Finding the isotropic strain at which RbBr (rock salt) reaches a target shortest interatomic distance

The aim of this numerical experiment is to find the isotropic strain at which the shortest interatomic distance of RbBr (rock salt) reaches 3.506 Å, within 0.007 Å, using PBEsol calculations in the unnamed plane-wave code. Runs are available at -3, -2.5, -2, -1.5, -1, -0.5, 0, +0.5, +1, +1.5, +2 and +2.5 % and at no other setting.

We begin at 0 %, where the calculation yields 3.422 Å. As the current result is too low and stretching the lattice lengthens the bonds, the search continues on the side this indicates, with +2.5 %. That run gives 3.507 Å. The target of 3.506 Å is thus met within the tolerance, which concludes the search.